At which biaxial strain in the (001) plane does the mean nearest-neighbour distance of Al8CuAg3 (C222) reach 2.621 Å, within 0.001 Å? Calculations with PET-OMAD-S in UPET 0.3.1 are used to answer this. Calculations are available at -1.6, -0.8, 0, +0.8 and +1.6 % and at no other settings.

We begin at 0 %, where the calculation yields 2.613 Å. It is known that stretching a crystal usually moves its atoms apart. Given a value that is too low, the search turns to +0.8 %, where the result is 2.617 Å. A straight line through the last two runs reaches the target at about +1.60 %. The nearest available setting is +1.6 %, which gives 2.621 Å. Since this falls within the tolerance, the search is complete.